A change in volume per atom of 1.048 %, within 0.080 %, is looked for among 11 platinum-doped crystals. Candidates are calculated singly with PBE in Quantum ESPRESSO 7.5.

Values of distance to the site's neighbours, known for each candidate from previous calculations, are summarised in the following table.

```
candidate  crystal structure                      defect  mean distance to neighbours (Å)
Fe7Co                  Im-3m  Pt-doped, cell of 32 atoms                             2.55
TaCo2            cubic Laves  Pt-doped, cell of 24 atoms                             2.48
Al5CuWMo              P4/mmm  Pt-doped, cell of 32 atoms                             2.74
HfNi5                  F-43m  Pt-doped, cell of 24 atoms                             2.46
Ni                       fcc  Pt-doped, cell of 27 atoms                             2.54
NiCu                  P4/mmm  Pt-doped, cell of 32 atoms                             2.56
In2Au           antifluorite  Pt-doped, cell of 24 atoms                             2.81
Ti3Ir                  Pm-3n  Pt-doped, cell of 32 atoms                             2.82
VCrO3                    R32  Pt-doped, cell of 40 atoms                             2.16
TiAl4Cu                I-4m2  Pt-doped, cell of 24 atoms                             2.79
Ti2Al3Ru3              P-4m2  Pt-doped, cell of 32 atoms                             2.81
```

For platinum-doped crystals, earlier results indicate that the change in volume per atom is mostly smaller when the distance to the site's neighbours is larger. This trend was applied when selecting candidates.

The first candidate is Pt-doped In2Au, for which -1.143 % is obtained.

The result is below the target. Pt-doped TaCo2, whose distance to the site's neighbours is smaller (2.48 Å), is calculated next, and 2.087 % is obtained.

Fitting a straight line to the last two results gives a distance to the site's neighbours of about 2.59 Å. So Pt-doped NiCu is next, at 2.56 Å. Its result is 1.223 %.

The result is above the target. Pt-doped Al5CuWMo, whose distance to the site's neighbours is larger (2.74 Å), is calculated next, and 1.078 % is obtained.

The target of 1.048 % is met within the tolerance, so this crystal is the one that was looked for.